Which biaxial strain in the (001) plane gives GdRu2Ge2 (I4/mmm) the density we want?

The task is to find the biaxial strain in the (001) plane at which GdRu2Ge2 (I4/mmm) has a density of 9.655 g/cm³, within 0.009 g/cm³. I use PBEsol in VASP for the calculations. You can choose among -1, -0.5, 0, +0.5 and +1 %, since these are the settings at which runs can be done.

The first calculation is at +1 %. It gives 9.494 g/cm³.

The current result is too low. I use the fact that stretching a crystal usually lowers its density to choose the side, and run 0 %. The result is 9.592 g/cm³.

A straight line through the last two runs reaches the target at about −0.64 %. The nearest setting available is −0.5 %, and it gives 9.636 g/cm³.

The direction is right but the step was not large enough. I continue to −1 % and obtain 9.681 g/cm³.

No setting reaches the target within the tolerance. The neighbouring settings −1 % and −0.5 % give results on either side of 9.655 g/cm³, but neither is close enough. The closest is −0.5 %, with 9.636 g/cm³. A straight line between the two results reaches 9.655 g/cm³ at about −0.71 %.